### Finding the thickness of a film with (100) faces that gives Cs2Se3 (Cmc2_1) a chosen band gap

We seek the thickness of a film with (100) faces at which Cs2Se3 (Cmc2_1) has a band gap of 0.875 eV, to within 0.010 eV. The answer comes from PBE calculations run in VASP. Calculations are available only at 4.1, 8.1, 12.2 and 16.2 Å.

A first run at 12.2 Å gives 0.905 eV.

The result lies above the target. A single run gives no direction, so the next run is at 8.1 Å. This yields 1.111 eV.

The direction of the last step was wrong. The search turns to 16.2 Å, which yields 0.875 eV.

The target of 0.875 eV is thus met within the tolerance. The search ends after three runs.